**Picking one of the crystals of space group P4/mmm that contain nickel by its elastic constant C13**

Which of 11 crystals of space group P4/mmm that contain nickel has an elastic constant C13 of 142.00 GPa, within 2.00 GPa? We calculate the elastic constant C13 with MEAM in LAMMPS 22 Jul 2025, one candidate at a time.

From earlier calculations, each candidate has a known mean nearest-neighbour distance. The table collects them.

\begin{tabular}{lr}
\hline
candidate & mean nearest-neighbour distance (Å) \\
\hline
Fe2Co3Ni5 & 2.4527 \\
Fe2CoNi & 2.4620 \\
Mn2FeNi9 & 2.5111 \\
Fe9Co5Ni2 & 2.4613 \\
Fe8Co7Ni & 2.4715 \\
FeCo6Ni7 & 2.4470 \\
Mn3Fe2Ni5 & 2.4756 \\
Fe7Co4Ni3 & 2.4627 \\
Fe3CoNi2 & 2.4738 \\
MnFeCoNi5 & 2.4963 \\
Al5CoNi4 & 2.4794 \\
\hline
\end{tabular}

Earlier results give us a rule of thumb for crystals of space group P4/mmm that contain nickel. When the mean nearest-neighbour distance is larger, the elastic constant C13 is mostly lower. This guides which candidate we try.

1. First up is Fe2CoNi, with an elastic constant C13 of 183.53 GPa.
2. We are above the target. So we look for a larger mean nearest-neighbour distance. Mn2FeNi9, at 2.5111 Å, gives 142.77 GPa.

This is the crystal we were looking for.